## Finding the biaxial strain in the (001) plane that gives AlGaSbAs (Pmm2) the density we want

This example shows how to search for the biaxial strain in the (001) plane that brings the density of AlGaSbAs (Pmm2) to 4.76 g/cm³, within 0.01 g/cm³. Each run is a PBEsol calculation in SIESTA 5.4.2. Runs are possible at -2.4, -1.6, -0.8 and 0 %, and at no other settings in between or beyond these.

At 0 %, the first run comes out at 4.64 g/cm³. With the value currently too low, we can use the fact that stretching a crystal usually lowers its density. This points us to -1.6 %, which gives 4.72 g/cm³. The last two runs define a straight line, which crosses the target near -2.40 %. The closest setting on offer is -2.4 %. It gives 4.76 g/cm³. That falls within the tolerance, and the search is complete.